Target: a lattice parameter b of 3.163 Å ± 0.007 Å for NiPdSi2 (Pmm2). The setting varied is share of Si replaced by C, and each run is a PBEsol calculation in VASP. The available settings are limited to 0, 6.25, 12.5 and 25 %.

The first run, at 0 %, gives 3.247 Å. The first run used a setting at one end of the available range, and its value was too high. Only settings on one side therefore remain, and the next is 12.5 %, which gives 3.147 Å. Since the results at 0 % and 12.5 % bracket the target, the next run is at 6.25 %, which gives 3.180 Å. Neither 6.25 % nor 12.5 % gives a result within the tolerance, although 3.163 Å lies between them. Of the two, 12.5 % is nearer, with 3.147 Å. A linear estimate between the two results puts the target at about 9.5 %.